The question was which of 10 crystals that contain cobalt had a volume per atom of 8.38 Å³, within 0.10 Å³. We calculated the volume per atom one candidate at a time, with vdW-DF-cx in SIESTA.

This was the mean atomic mass we already knew for each candidate:

| candidate | structure | mean atomic mass (u) |
|---|---|---|
| CoPdO2 | R-3m | 49.3 |
| CoNiSi4 | R-3m | 38.3 |
| Cr6CoMo | P-6m2 | 58.4 |
| MnFeCoPd | Pmmm | 69.0 |
| TiCo6Si2Ge4 | P-6m2 | 57.6 |
| Co3Ni | P4/mmm | 58.9 |
| Co2Ni2SiGe3 | P1 | 60.2 |
| CoPtIr2Si4 | Pm | 93.8 |
| CoN2 | CdI2 type | 29.0 |
| CoNi | P4/mmm | 58.8 |

Earlier results for crystals that contain cobalt showed that those with a higher mean atomic mass mostly had a larger volume per atom. We used that to guide the choice.

First up was CoNi. Its volume per atom was 10.48 Å³. To bring the value down, the next pick had a lower mean atomic mass. It was CoNiSi4, whose mean atomic mass was 38.3 u, and the result was 12.97 Å³. The result for CoNiSi4 moved away from the target, against the rule of thumb, so mean atomic mass was not all that mattered. We went on with the search. With the result above the target, we chose CoN2, which had a lower mean atomic mass at 29.0 u, and got 8.31 Å³. This was the crystal we wanted, so we stopped there.